Finding the pressure that gives MgSc2O4 (R3m) a chosen birefringence

We look for the pressure that brings the birefringence of MgSc2O4 (R3m) to -0.0614, with a tolerance of 0.0006, using PBEsol calculations in VASP. Calculations are possible at 0, 2.5, 5 and 10 GPa, but not at any setting in between.

We start at 2.5 GPa, which gives -0.0625. Since the value is too low and one run cannot indicate the direction, we try 10 GPa next. This gives -0.0534. Since the target falls between the values obtained at 2.5 GPa and 10 GPa, we try 5 GPa, which lies between them, and obtain -0.0594. Between 2.5 GPa and 5 GPa the result passes through -0.0614, but neither setting gives a value within the tolerance. The nearer one is 2.5 GPa, with -0.0625. On a straight line between the two results, the target would sit at approximately 3.4 GPa.